# Biaxial strain in the (001) plane as a means of setting the density of TiTaO4 (P-42_1m)

At which biaxial strain in the (001) plane does the density of TiTaO4 (P-42_1m) reach 7.11 g/cm³, within 0.01 g/cm³? This was determined by MACE-MPA-0 calculations in MACE 0.3.16. The available settings are limited to -2.25, -1.5, -0.75 and 0 %.

The search begins at 0 %, where the result is 7.06 g/cm³. So far the value is too low. It is known that stretching a crystal usually lowers its density. The search therefore continues with -1.5 %, and the result is 7.17 g/cm³. A straight line through the last two runs reaches the target at about -0.68 %. The nearest available setting, -0.75 %, gives 7.11 g/cm³. This value meets the target within the tolerance, and the search is therefore complete.